For NbWTe4 (P-6m2), the biaxial strain in the (0001) plane is sought at which the volume per atom equals 26.674 Å³, with a tolerance of 0.070 Å³. The values are obtained from calculations with rev-vdW-DF2 in VASP 6.6.1. Results can be obtained at -2, -1, 0, +1 and +2 %, and at no other settings.

The first run, at 0 %, gives 25.988 Å³. It is known that stretching a crystal usually gives it more volume. As the value at this stage is too low, the search proceeds to +1 %, which gives 26.328 Å³.

According to a linear estimate from the last two runs, the target lies at about +2.0 %. The calculation is carried out at +2 %, the nearest available setting, and produces 26.706 Å³. The target is thereby reached within the tolerance, and the search closes after three runs.